We calculate the minimum optical phonon frequency of 13 crystals of space group P2 that contain oxygen one by one with SevenNet-0 in SevenNet until one reaches 140.7 cm⁻¹ within 2.0 cm⁻¹.

Earlier calculations provide the bulk modulus of each candidate, listed below.

```
candidate  bulk modulus (GPa)
SiGeSn2O8                 205
GeCO4                      76
SiSn2PbO8                 177
InCuW2O8                  110
LuScTa2O8                 155
Sc2TaNbO8                 165
AlCuW2O8                  159
CdCuW2O8                   80
SiCO4                      90
ScCuW2O8                  124
Hf2TiSnO8                 181
MgCdW2O8                  122
SnCO4                      70
```

For crystals of space group P2 that contain oxygen, earlier results show that the minimum optical phonon frequency mostly rises with the bulk modulus, with a higher bulk modulus giving a higher minimum optical phonon frequency. This steers the search.

The search begins with Hf2TiSnO8. Its minimum optical phonon frequency is 106.3 cm⁻¹.

To bring the value up, we take SiGeSn2O8, a crystal with a higher bulk modulus of 205 GPa. The result is 140.0 cm⁻¹.

This crystal meets the criterion, and the search closes.